# Search over biaxial strain in the (001) plane for a target density in BaCu2S2 (I4/mmm)

To find the biaxial strain in the (001) plane at which the density of BaCu2S2 (I4/mmm) comes to 5.69 g/cm³ within 0.01 g/cm³, we ran AM05 calculations in SIESTA 5.4.2. Calculations could be set up at 0, +1, +2 and +3 % and at no other settings.

The search began at 0 %. The result was 5.87 g/cm³. Because stretching a crystal usually lowers its density and the last result was too high, the next setting followed directly: +2 %. Its run gave 5.74 g/cm³. A straight line through the last two runs reached the target at about +2.8 %. The nearest available setting was +3 %, which gave 5.67 g/cm³. The search ended without a match. The target of 5.69 g/cm³ lay between the results for +2 % and +3 %, which are adjacent settings, yet both missed the tolerance. +3 % came closest at 5.67 g/cm³. Linear interpolation put the target at about +2.7 %.